Problem: which of 9 titanium-doped crystals that contain tungsten has a substitution energy of 0.706 eV within 0.100 eV? The substitution energy is calculated one candidate at a time with PET-OMAD-S in UPET. For each candidate, the distance to the site's neighbours is available from earlier calculations. The values are these:

\begin{tabular}{lrrr}
\hline
candidate & crystal structure & defect & mean distance to neighbours (Å) \\
\hline
NbWMo & P3m1 & Ti-doped, cell of 27 atoms & 2.7525 \\
WMoN2 & P3m1 & Ti-doped, cell of 32 atoms & 2.1469 \\
TaW7N8 & Pm & Ti-doped, cell of 32 atoms & 2.1792 \\
TaWMoP3 & P3m1 & Ti-doped, cell of 24 atoms & 2.4826 \\
TaWSi4 & C2/m & Ti-doped, cell of 36 atoms & 2.6353 \\
HfW2 & cubic Laves & Ti-doped, cell of 24 atoms & 3.1442 \\
Ta3WMo3 & R3m & Ti-doped, −2.25\% biaxial strain in the (0001) plane, cell of 28 atoms & 2.9213 \\
Ta2RuW & P4/mmm & Ti-doped, cell of 32 atoms & 2.7405 \\
TaW2N3 & R32 & Ti-doped, +2\% biaxial strain in the (0001) plane, cell of 24 atoms & 2.1947 \\
\hline
\end{tabular}

Earlier results for titanium-doped crystals that contain tungsten show that those with a larger distance to the site's neighbours mostly have a higher substitution energy. This guides the choice of the next candidate.

Run 1: Ti-doped Ta2RuW, -0.282 eV.

The result falls short of the target. The next candidate has a larger distance to the site's neighbours: Ti-doped Ta3WMo3 (2.9213 Å), giving -0.045 eV.

Since the value lies below the target, Ti-doped HfW2 is chosen for its larger distance to the site's neighbours of 3.1442 Å. It yields 0.644 eV.

This is the crystal sought. The search is complete after three runs.